Picking a crystal from the films that contain oxygen by its electron affinity

Question for this entry: which of the 12 films that contain oxygen reaches an electron affinity of 2.3 eV (within 0.1 eV)? Each candidate gets its own r2SCAN calculation in the unnamed code.

Here is the band gap of each candidate, as known from earlier work:

```
candidate	crystal structure	film	band gap (eV)
CuPbAsO4(001)	P-1	15.0 Å	1.9
Mg2ZnCdO4(11-20)	P3m1	8.3 Å	2.1
TiFeO3(10-11)	R-3	8.3 Å	0.2
ZrO2(110)	P2_1/c	10.9 Å	4.2
MgGeO3(10-11)	R-3	8.2 Å	3.1
NbVO4(110)	I4_1md	4.7 Å	0.9
Al3GaO6(11-20)	R-3	7.3 Å	3.9
LaNbO4(110)	C2/c	4.9 Å	4.8
TiO2(001)	rutile	8.8 Å	2.9
Sc2TiSiO7(010)	Cm	4.3 Å	3.7
SnSiO4(010)	Cmmm	13.0 Å	2.3
Pb3O4(100)	Pbam	10.2 Å	1.7
```

I go by a trend among films that contain oxygen: a larger band gap usually comes with a smaller electron affinity.

I started with MgGeO3(10-11) and got 3.1 eV. The result is above the target, so I picked Al3GaO6(11-20), with a larger band gap of 3.9 eV. Result: 4.2 eV. The result for Al3GaO6(11-20) moved away from the target, against the rule of thumb, so the band gap is not all that counts. To bring the value down I chose LaNbO4(110), whose band gap of 4.8 eV is larger. Its result is 2.3 eV. Good enough: this crystal meets the target, and it took three runs.